**Solution: choosing the biaxial strain in its plane that gives SnSb2Te4 (single layer) its wanted electron affinity**

The task is to find the biaxial strain in its plane at which SnSb2Te4 (single layer) has an electron affinity of 4.70 eV, within 0.02 eV. The runs use PBE in Quantum ESPRESSO. All structures come from an earlier relaxation with r2SCAN, a different method. The setting must be one of 0, +0.75, +1.5 and +3 %, as no other runs are possible.

At +1.5 %, the first run gives 4.50 eV.

One run cannot tell which way raises the value, so the next is at +0.75 %. It gives 4.40 eV.

Next comes +3 %, the available setting nearest to +3.00 %, where a straight line through the last two runs reaches the target. It gives 4.70 eV.

Since this lies within the tolerance of the target value, no further runs are needed.